For Ti2AlN (P6_3/mmc), we looked for the pressure at which the lattice parameter c was 13.42 Å, give or take 0.02 Å. We ran PW91 in SIESTA at one setting after another. We could only run calculations at 0, 5, 10 and 15 GPa, so we limited the search to these settings.

As a starting point we chose 5 GPa. The result was 13.55 Å. At this point the value was too high. We knew that pressure usually shortens the lattice parameters, so we chose 10 GPa as the next setting, on the side that this pointed to. It gave 13.43 Å. That was close enough, and the search ended here.